The aim is to find, among 16 crystals that contain iron, one whose maximum zone-centre phonon frequency without LO shift equals 196.6 cm⁻¹ within 2.0 cm⁻¹. Candidates are calculated one at a time with MEAM, using LAMMPS. Earlier calculations provide the volume per atom of each candidate, listed as follows.

| candidate | volume per atom (Å³) |
|---|---|
| MnFe2Ni3 (Pmma) | 11.566 |
| MnFeCo2 (Cmm2) | 11.455 |
| FePd3 (Pmmm) | 14.255 |
| MnFe5Co (Cm) | 11.721 |
| Fe7Ni2 (P-31m) | 11.668 |
| MnFeCo2 (Imm2) | 11.470 |
| Fe4Ni (I4/mmm) | 11.695 |
| FeCo2Ni (Pmm2) | 11.251 |
| Fe3Ni2 (Immm) | 11.592 |
| MnFeCoNi5 (Pmm2) | 11.268 |
| FeCoNi6 (P4/mmm) | 11.113 |
| Fe5Co2 (C2/m) | 11.537 |
| MnFe2Co4Ni5 (Pmm2) | 11.234 |
| MnFe2Ni (Pmmm) | 11.820 |
| Fe3Co (P4/mmm) | 11.663 |
| MnFe2Co (C2/m) | 11.681 |

Earlier results for crystals that contain iron link a larger volume per atom to a lower maximum zone-centre phonon frequency without LO shift in most cases, and the candidates are chosen accordingly.

We start with MnFe2Ni3, which gives 278.8 cm⁻¹.

To lower the result, we select FePd3, with a larger volume per atom of 14.255 Å³. Its value is 196.2 cm⁻¹.

This crystal is therefore the one sought, found after two runs.